We look for the biaxial strain in the (0001) plane that brings the volume per atom of Al2AsP (P3m1) to 22.977 Å³, to within 0.060 Å³, calculating with PET-MAD-S 1.6 in UPET. Only the settings 0, +1.2, +2.4 and +3.6 % were available for the calculations.

We start at 0 %, which gives 21.734 Å³. The value so far is too low. Since stretching a crystal usually gives it more volume, the next setting should lie on the side that corrects this, so we try +1.2 %, which gives 22.155 Å³. A straight line through the last two runs reaches the target at about +3.5 %. The nearest available setting is +3.6 %, which gives 23.018 Å³. Since the result now agrees with the target within the tolerance, no further runs are needed.

The table below lists all the runs described above, in the order in which they were made.

\begin{tabular}{lr}
\hline
strain (\%) & volume per atom (Å³) \\
\hline
0 & 21.734 \\
1.2 & 22.155 \\
3.6 & 23.018 \\
\hline
\end{tabular}